## Which of the crystals that contain silicon has the minimum direct gap we are after?

The task is to find which of 13 crystals that contain silicon has a minimum direct gap of 5.60 eV, within 0.20 eV. We shall calculate the minimum direct gap with LDA in VASP 6.6.1, taking one candidate after another. Before we begin, it helps to look at the mean nearest-neighbour distance of each candidate, known from earlier calculations.

| candidate | mean nearest-neighbour distance (Å) |
|---|---|
| SiGe7 (P-4m2) | 2.4285 |
| Zr5SiN8 (I-4) | 1.9319 |
| HfSiO4 (I4_1md) | 1.7977 |
| Ga2Cd3SiO8 (Cm) | 1.9210 |
| SiGeP2 (P3m1) | 2.2862 |
| LuTaSi2O8 (I-4m2) | 1.7068 |
| SiGe2 (P-3m1) | 2.4035 |
| Y2Si3O9 (P6_3/mcm) | 1.7160 |
| SnSiO4 (C2) | 1.6901 |
| SiO2 (P6_222) | 1.6083 |
| Si3N4 (Fd-3m) | 1.7981 |
| Si2Ge (Imma) | 2.3595 |
| Si7Ge (R3m) | 2.3463 |

In earlier results for crystals that contain silicon, the mean nearest-neighbour distance and the minimum direct gap mostly move in opposite directions, with a larger mean nearest-neighbour distance going with a smaller minimum direct gap. This tells us which candidate to pick. First, SnSiO4: the calculation gives 2.99 eV. That falls short of the target, so we choose a candidate with a smaller mean nearest-neighbour distance, namely SiO2 at 1.6083 Å. The calculation gives 5.63 eV. This is within the tolerance, so this crystal is the one we were looking for.